What share of Sc replaced by Mn puts the lattice parameter c of BaSc4Si3 (P4/mmm) at 9.00 Å? Within 0.01 Å is good enough. We try settings one by one with PET-OMat-S in UPET. Runs are possible at 0, 6.25, 12.5 and 25 %. That's the full list.

Start with 6.25 %. It comes out at 9.06 Å. That's too high. One run doesn't tell us which way to go. So we try 25 % next. It gives 8.90 Å. Draw a straight line through the last two runs. It hits the target at about 13.3 %. The nearest setting we can use is 12.5 %. There we get 9.00 Å. This one is within the tolerance. So we are finished. It took three runs.